In-plane Young's modulus screening of single layers against a target value

Among 12 single layers, one is sought whose in-plane Young's modulus equals 25 N/m to within 4 N/m. Calculations with CHGNet 0.3.0 in the chgnet package are made for a single candidate at a time. The candidates and their mean nearest-neighbour distance, as obtained in earlier calculations, are tabulated below.

| candidate | mean nearest-neighbour distance (Å) |
|---|---|
| PbSe | 3.033 |
| MoS2 | 2.417 |
| BN | 1.451 |
| MoSe2 | 2.545 |
| WS2 | 2.407 |
| MoTe2 | 2.719 |
| SnO2 | 2.126 |
| Ga6Te5Se | 2.571 |
| BP | 1.887 |
| WSe2 | 2.550 |
| Bi2Te3 | 3.080 |
| B3P2N | 1.598 |

Previous results show a tendency, within single layers, for a larger mean nearest-neighbour distance to go with a lower in-plane Young's modulus. This informs the order in which candidates are examined. First to be calculated is BP, with an in-plane Young's modulus of 96 N/m. The result lies above the target. The next choice, WSe2, has a larger mean nearest-neighbour distance of 2.550 Å and gives 71 N/m. With the value above the target, a candidate with a larger mean nearest-neighbour distance is needed, and PbSe (3.033 Å) gives 13 N/m. With the value below the target, a candidate with a smaller mean nearest-neighbour distance is needed, and MoTe2 (2.719 Å) gives 49 N/m. No crystal meeting the requirement was identified. The results gathered so far, together with the selection rule, indicate a mean nearest-neighbour distance in the range 2.719 Å to 3.033 Å. There is no untried candidate in that range. Of the crystals examined, PbSe came nearest, at 13 N/m.